**Selection of a crystal with a given band gap from a set of crystals of space group P3m1**

The task is to identify which of 8 crystals of space group P3m1 has a band gap of 2.32 eV within 0.02 eV. Candidates are calculated one after another with SCAN0, using VASP. The geometries were not relaxed in these calculations but had been optimized earlier with r2SCAN.

The table below summarizes the mean atomic mass of each candidate, which does not need to be calculated.

```
candidate,mean atomic mass (u)
Al2BAs3,48
Al2GaAs3,58
Zn2CdSe3,80
Zn2CdO3,49
Al2InAs3,66
Zn2CdTe3,104
GaAlAs2,62
AlInAs2,73
```

Among crystals of space group P3m1, earlier results indicate that the band gap is mostly larger where the mean atomic mass is higher. This trend was used in selecting candidates.

Starting with Al2GaAs3, a value of 2.75 eV is obtained. A crystal with a lower mean atomic mass is required because the result lies above the target. Al2BAs3, with a mean atomic mass of 48 u, is calculated next and gives 1.96 eV. The straight line through the latest two results reaches the target near a mean atomic mass of 53 u. Zn2CdO3, whose mean atomic mass of 49 u is the closest of the remaining candidates, is calculated next and gives 2.31 eV. This is within the tolerance of the target, 2.32 eV, and this crystal is therefore identified as the one sought. The search ended after three runs.